At which share of In replaced by Ga does the volume per atom of InAs (zinc blende) reach 24.0 Å³, within 0.3 Å³? Calculations with PET-OMAD-S in UPET 0.3.1 answer this. Sampling is restricted to 0, 25, 50, 75 and 100 %, with nothing in between.

First run: 0 %, giving 28.3 Å³. With the first run at a limit of the range and its value too high, the remaining choices all lie on one side. The run at 50 % yields 25.4 Å³. Following a straight line through the last two runs leads to about 74 %. At 75 %, nearest to that, the result is 24.1 Å³. This falls within the tolerance, so the search for 24.0 Å³ ends with three runs.